Among 12 crystals that contain gallium, we look for one whose formation energy equals -0.444 eV/atom within 0.070 eV/atom. VASP calculates the formation energy at the PBE level for one candidate at a time. Earlier calculations supply the mean nearest-neighbour distance for every candidate. The table collects these values.

| candidate | structure | mean nearest-neighbour distance (Å) |
|---|---|---|
| AlGaIn2N4 | P-42m | 1.9977 |
| Al2Ga5BiO12 | R3 | 1.9546 |
| AlGaCdS4 | P2 | 2.3268 |
| Ga5InSb3AsP2 | Cm | 2.5123 |
| GaTl6Sb | P-6m2 | 3.3258 |
| GaBBi4Sb2 | P3m1 | 2.7312 |
| Sc2GaInN4 | P3m1 | 2.0673 |
| Ga3In2N5 | C2 | 2.0141 |
| Ga3Ge | Cu3Au type | 3.0048 |
| YGaPdO4 | I4mm | 2.0379 |
| GaCuSi | P-43m | 2.4749 |
| Ga2InAsP2 | I-4m2 | 2.4518 |

For crystals that contain gallium, earlier results link a larger mean nearest-neighbour distance to a higher formation energy in most cases, and the search follows this trend. The search begins with GaBBi4Sb2. Its formation energy comes out at 0.384 eV/atom. The result exceeds the target. We move to a smaller mean nearest-neighbour distance and take AlGaCdS4 (2.3268 Å), which yields -0.828 eV/atom. The linear estimate from the last two results points to a mean nearest-neighbour distance near 2.4549 Å. We take Ga2InAsP2 (2.4518 Å), the nearest of those left, and get -0.316 eV/atom. The search ends without a match. The results so far and the search rule put the wanted crystal at a mean nearest-neighbour distance between 2.3268 Å and 2.4518 Å, but no untried candidate falls in that range. The closest result belongs to Ga2InAsP2, at -0.316 eV/atom.